This section searches for the share of Ti replaced by Mo that brings the formation energy of Ti3Co2Si3 (Cmcm) to −0.491 eV/atom, within 0.020 eV/atom. All runs use r2SCAN in the unnamed plane-wave code. Our runs are limited to the settings 0, 33.3, 66.7, 83.3 and 100 %.

The search starts at 100 %, where the result is −0.336 eV/atom.

I start at one end of the range, and the result is too high. This leaves settings on one side only. With 83.3 %, the value becomes −0.435 eV/atom.

The last two runs suggest, by a straight line, that the target lies at about 74 %. We therefore run at 66.7 %, the closest available choice, and get −0.538 eV/atom.

Settings 66.7 % and 83.3 % sit next to each other, and their results enclose −0.491 eV/atom. Neither one is close enough, so the search ends without a match. The nearest result comes from 66.7 % (−0.538 eV/atom). Interpolating linearly between them gives about 74 %.